This search covered 13 crystals that contain tantalum and sought a density of states near the Fermi level of 0.48 states/eV per atom, within 0.02 states/eV per atom. Each candidate was calculated individually with optB88-vdW using CP2K. Earlier calculations had provided the volume per atom for every candidate, as summarised in the following table.

| candidate | structure | volume per atom (Å³) |
|---|---|---|
| TaNbCN | R3m | 11.08 |
| TaWTe2Se2 | P-6m2 | 24.93 |
| TaSi2 | P6_422 | 14.88 |
| TaB | rock salt | 12.11 |
| Ti3TaSi3Ge | Pm | 15.58 |
| TaWAs2Cl2 | P-6m2 | 19.54 |
| TaSnS4 | P-6m2 | 21.33 |
| TaSeS | P-6m2 | 21.26 |
| Ta4W5 | P-3m1 | 16.83 |
| TaNbP2 | P4/mmm | 16.44 |
| TaS2 | P6_3/mmc | 19.68 |
| Ta2C | CdI2 type | 13.89 |
| TaNbC2 | P4/mmm | 11.30 |

Previous results on crystals that contain tantalum showed the volume per atom and the density of states near the Fermi level mostly rising together, those with a larger volume per atom having a higher density of states near the Fermi level. This guided the search.

The calculation for TaNbCN, the first candidate, yielded 0.29 states/eV per atom. As the result was too low, TaSi2 followed, with a larger volume per atom of 14.88 Å³. It gave 0.36 states/eV per atom. A straight line through the last two results placed the target at a volume per atom of about 21.39 Å³. Of the remaining candidates, TaSnS4 came closest, with 21.33 Å³, and gave 0.49 states/eV per atom. This crystal was accordingly the one sought, and no further candidates were examined after three runs.